# Searching crystals of space group Pm that contain carbon for a chosen bulk modulus

There are 12 crystals of space group Pm that contain carbon to choose from, and the one wanted has a bulk modulus of 124 GPa, to within 8 GPa. Its bulk modulus is found by calculations with PET-OMAD-S in UPET 0.3.1, done for one candidate after another.

For each candidate, the formation energy has been calculated before, and the values are given in the table below.

\begin{tabular}{lr}
\hline
candidate & formation energy (eV/atom) \\
\hline
Zr7HfC2N6 & -1.75 \\
TaNbC2 & -0.16 \\
Ti4Ge3C & -0.26 \\
Si3Ge2SnC2 & 0.19 \\
Zr3Si5Ge4C4 & -0.08 \\
Si10GeSn4C & 0.20 \\
WSiC2 & 0.32 \\
TaNbW2C2N2 & -0.75 \\
Pb3C & 0.68 \\
Ta2NbCN2 & -0.96 \\
HfSi7C8 & -0.15 \\
ScRh6Te2C2 & -0.14 \\
\hline
\end{tabular}

Earlier results for crystals of space group Pm that contain carbon show that those with a higher formation energy mostly have a lower value of the bulk modulus. This was used to guide the choice of candidates.

For the first candidate, Zr7HfC2N6, the calculated bulk modulus is 233 GPa. Since the result is above the target, a crystal with a higher formation energy is chosen next. This is Ta2NbCN2, whose formation energy is −0.96 eV/atom, and it gives 283 GPa. With Ta2NbCN2, the value moved away from the target instead of closer, which shows that the formation energy does not decide everything. The search therefore continues. Since the result is above the target, a crystal with a higher formation energy is chosen next. This is Si3Ge2SnC2, whose formation energy is 0.19 eV/atom, and it gives 95 GPa. A straight line through the two latest results points to a formation energy near 0.01 eV/atom. The remaining candidate closest to this is Zr3Si5Ge4C4 (−0.08 eV/atom). The calculation yields 121 GPa. Since this lies within the tolerance, this crystal is the one being searched for.